Goal: an electron affinity of 4.25 eV for BiSbTe2S (single layer), within 0.02 eV, set by biaxial strain in its plane. All runs are HSE06 calculations in VASP 6.6.1. Before the calculations, each structure was relaxed with PBE. Only the following settings are available for runs: -1, -0.5, 0, +0.5 and +1 %.

At −1 %, the result is 4.17 eV. The opening run at the end of the available range fell short of the target. With one side excluded, 0 % is tried next. It gives 4.35 eV. A linear estimate from the last two runs puts the target at about −0.56 %. The run at −0.5 %, the closest setting, gives 4.26 eV. The target is met within the tolerance, which ends the search.